This memo records a search for the share of Co replaced by Pt at which FeCo2Ni (R3m) has a net spin moment per atom of 1.59 μB, within 0.03 μB, using PBE in VASP 6.6.1. The set of permitted settings is 0, 25, 50, 75 and 100 %. Runs outside this set are not possible.

At 25 %, the first result is 1.49 μB. Too low. To establish the direction, the next run is at 75 %, which gives 1.17 μB.

A straight line through the last two runs reaches the target at about 9 %. The nearest available setting is 0 %, which gives 1.57 μB. This is within tolerance of the target, and the search ends.